The mean nearest-neighbour distance of AlBAsN (R3m) as a function of biaxial strain in the (0001) plane

For AlBAsN (R3m), we search for the biaxial strain in the (0001) plane that gives a mean nearest-neighbour distance of 1.7823 Å within 0.0010 Å. The runs use PBEsol in Quantum ESPRESSO. Calculations are available only at -2.25, -1.5, -0.75 and 0 %.

A first run at -0.75 % yields 1.7855 Å.
The current result is too high. It is known that stretching a crystal usually moves its atoms apart. The search therefore moves to -1.5 %, which gives 1.7797 Å.
No setting meets the tolerance. The target of 1.7823 Å lies between the results for -1.5 % and -0.75 %, two neighbouring settings. The closer one is -1.5 %, with 1.7797 Å. A straight line between the two results reaches the target near -1.16 %.